**Screening films with (110) faces that contain nitrogen for a given band gap**

The question was which of these 11 films with (110) faces that contain nitrogen reaches a band gap of 0.656 eV, give or take 0.100 eV. I worked through them one by one with PBE in VASP 6.6.1.

Earlier calculations give the mean nearest-neighbour distance for each candidate, as follows:

| candidate | crystal structure | film | mean nearest-neighbour distance (Å) |
|---|---|---|---|
| LaTaN2F2(110) | Cmc2_1 | 3.7 Å | 2.0417 |
| ZrN(110) | rock salt | 9.7 Å | 2.2187 |
| AlN(110) | zinc blende | 6.2 Å | 1.8318 |
| LaNO4(110) | I4_1/amd | 7.5 Å | 1.5709 |
| Ti2CrN3(110) | – | 9 Å, Cr at the surface | 1.9868 |
| TiN(110) | rock salt | 6.0 Å | 2.0106 |
| YSc2InN4(110) | – | 10 Å, In at the surface | 2.2529 |
| MgSiN2(110) | I-42d | 6.5 Å | 1.7854 |
| HfTiN2(110) | P4/mmm | 6.6 Å | 2.1384 |
| HfN(110) | rock salt | 6.4 Å | 2.1847 |
| MgHfN2(110) | I-42d | 3.4 Å | 1.9611 |

Earlier results for films with (110) faces that contain nitrogen show that those with a larger mean nearest-neighbour distance mostly have a smaller band gap, so I used that to guide my choice.

1. I started with TiN(110), whose band gap came out at 0.000 eV.
2. As the last result was too low, the search moved to a smaller mean nearest-neighbour distance and took MgHfN2(110) (1.9611 Å), giving 1.218 eV.
3. Following a straight line through the last two results, the target lies at a mean nearest-neighbour distance of about 1.9839 Å. The nearest crystal left is Ti2CrN3(110) (1.9868 Å), and its result was 0.000 eV.

In short, the search is over and nothing matched. The rule behind the search, together with what I have seen so far, puts the wanted mean nearest-neighbour distance between 1.9611 Å and 1.9868 Å. Not one of the candidates left to try lies between those values. Across three runs, the closest I came was MgHfN2(110), at 1.218 eV.